The strain along [111] under uniaxial stress at which the volume per atom of Al4Sb3P (P-43m) reaches 26.992 Å³ within 0.020 Å³ is sought. It is determined by PBEsol calculations with VASP 6.6.1. The settings available for runs are limited to 0, +1, +2 and +3 %.

Starting at 0 %, the result is 26.847 Å³. It is known that stretching a crystal usually gives it more volume. With the current value too low, +1 % was therefore chosen next, and 26.997 Å³ was obtained. With this, 26.992 Å³ is matched within the tolerance after two runs, and the search is closed.